Matching a target bulk modulus within a set of crystals that contain oxygen

Using MACE-MPA-0 in MACE, we work through 16 crystals that contain oxygen, one at a time, in search of a bulk modulus of 234 GPa within 5 GPa.

Previous calculations already determine the volume per atom for every candidate, which the table summarises.

```
candidate     structure  volume per atom (Å³)
Si2GeSnO8           P-1                 9.493
CoHgPt2O4          P2/m                12.815
ZrNbPb2O6         Fm-3m                14.336
BaSrHfTiO6         Pmmm                13.593
ZrGe3O8            Cmmm                10.597
Mg5HgO6            P2/m                10.514
MgCo2O4          spinel                 9.998
Y4Hf2TiSnO14       C2/m                12.902
ThHfSi2O8         I-4m2                12.380
Lu4S3O3              Pm                18.443
Ca3BAsO3       P6_3/mmc                16.840
LaNO4          I4_1/amd                12.688
CuSnO3              R3c                11.524
Ba2TaGaO6        P4/mmm                13.835
Mg3CdO4            Amm2                13.924
AlInO3               Cc                15.528
```

For crystals that contain oxygen, earlier results link a larger volume per atom to a mostly lower bulk modulus, and the search relies on this link. The first candidate is Mg5HgO6, and its bulk modulus comes out as 139 GPa. This is too low, so we turn to a crystal with a smaller volume per atom: Si2GeSnO8, with 9.493 Å³, which gives 233 GPa. The result matches the target within the tolerance, which identifies this crystal as the one sought.